The aim is to identify which of 14 crystals that contain bismuth has an effective electron mass of 0.480 mₑ within 0.020 mₑ. Candidates are calculated one after another with HSE06 in VASP.

The following table lists the minimum direct gap of every candidate, as known from earlier calculations.

```
candidate      structure  minimum direct gap (eV)
Ba2BiPO6           Fm-3m                    4.529
Ba4BiPS             I4mm                    1.083
Ba4BiPSe            I4mm                    0.810
ZnSiBiSb      I2_12_12_1                    0.407
BaSrScBiO6            R3                    3.759
Ba2BiAsO6          Fm-3m                    3.959
Ba2BiSbO6            R-3                    4.003
Ba2TaBiO6           C2/m                    3.598
NbRuBi      half-Heusler                    2.241
Ba4BiPO             I4mm                    1.149
SrBi2O6            P-31m                    3.009
Na2BiSbO4             C2                    2.210
CsNa2Bi          Heusler                    0.553
Ba2Ca2BiPS          I4mm                    0.972
```

Earlier results for crystals that contain bismuth show that those with a larger minimum direct gap mostly have a larger effective electron mass. This is used to guide the choice of candidates.

A first calculation is made for Na2BiSbO4, yielding 0.415 mₑ. This result is below the target, so a crystal with a larger minimum direct gap is taken next: SrBi2O6, whose minimum direct gap is 3.009 eV. It gives 0.401 mₑ. Contrary to expectation, SrBi2O6 gives a value further from the target. This indicates that the minimum direct gap is not all that counts, and further candidates are considered. A larger minimum direct gap is sought in the next candidate because the last result lies below the target. This leads to BaSrScBiO6, with 3.759 eV, which gives 0.580 mₑ. From the last two results, a linear estimate points to a minimum direct gap of roughly 3.340 eV. Among those left, Ba2TaBiO6 is closest with 3.598 eV. It returns 0.485 mₑ. This is within the tolerance around the target of 0.480 mₑ, so this crystal is the one sought. The search is ended after four runs.